The aim of this search is to find the biaxial strain in the (0001) plane at which the volume per atom of Hg6TeSe3S2 (P3m1) reaches 29.97 Å³, within 0.07 Å³. The question is answered with r2SCAN calculations in the unnamed code. Runs can be carried out only at -2, -1, 0, +1 and +2 %, so the answer has to be found among these settings.

Starting at -1 %, the calculation returns 28.99 Å³. Stretching a crystal usually gives it more volume, as is known from physics. With the current value too low, this fixes the side on which the next setting lies, and +1 % was therefore run. Its result was 29.65 Å³. The last two runs define a straight line that crosses the target at about +2.0 %. Of the available settings, +2 % is closest, and it yields 29.98 Å³. This is within the tolerance, and the search ends here after three runs.